We want the volume per atom of ReW3 (Immm) at 15.18 Å³, within 0.01 Å³. Calculations with EAM in LAMMPS 22 Jul 2025 tell us which strain along [010] under uniaxial stress achieves this. We treat the settings as a discrete list: -1.6, -0.8, 0, +0.8 and +1.6 %. A run at any value outside this list is not possible.

We start with -0.8 % and obtain 15.12 Å³.

So far the result is too low. We know that stretching a crystal usually gives it more volume. This points us to +0.8 %, and the run there gives 15.18 Å³.

That value lies close enough to the target, 15.18 Å³, and we stop after two runs.